# Adjustment of the mean nearest-neighbour distance of Sn2SeS (single layer) by share of Sn replaced by Pb

The aim is to determine the share of Sn replaced by Pb for which Sn2SeS (single layer) attains a mean nearest-neighbour distance of 2.702 Å, within a tolerance of 0.005 Å. The calculations are carried out in GPAW 26.7.0 with PBEsol. Calculations are available only at the following settings: 0, 25, 50, 75 and 100 %.

The first run, at 50 %, gives 2.676 Å. The result lies below the target. To establish the direction of the trend, a second run is performed at 75 %, with the result 2.703 Å. This lies within the tolerance around the target of 2.702 Å, and the search ends after two runs.